We search 11 films that contain tin for a work function of 4.6 eV, within 0.1 eV, calculating one candidate at a time with PBE in the unnamed plane-wave code. The table lists the mean nearest-neighbour distance of every candidate, taken from earlier calculations.

```
candidate          crystal structure                     film  mean nearest-neighbour distance (Å)
Ni3Sn2(001)                     Pnma                    8.2 Å                                2.532
Sr2SnBiP2(110)                  P4mm                    9.4 Å                                2.698
ZnNiSn8(100)                    C222                    9.7 Å                                2.672
LiNi2Sn(110)                 Heusler                   10.6 Å                                2.524
Ba4CdHgSn2(10-10)               R-3m                    6.9 Å                                3.451
NiCuAgSn(110)                      –   9 Å, Sn at the surface                                2.631
Si3GeSnC3(11-20)                P3m1                    8.4 Å                                1.953
Sn2SeS(11-20)                   R-3m                    6.3 Å                                2.809
AuPtSn8(010)                    C222                   11.8 Å                                2.816
Cu2Au2Sn3Pb(010)                   –  11 Å, Pb at the surface                                2.684
AuPdSn8(010)                    C222                   11.8 Å                                2.813
```

Earlier results on films that contain tin point to a trend: where the mean nearest-neighbour distance is larger, the work function is mostly smaller. This trend guides the choice.

1. First we calculate Ba4CdHgSn2(10-10), which gives a work function of 2.7 eV.
2. Too low. A smaller mean nearest-neighbour distance should help, so we try Si3GeSnC3(11-20) (1.953 Å) and get 4.7 eV.

The result lies within the tolerance of the target, which makes this the crystal we seek.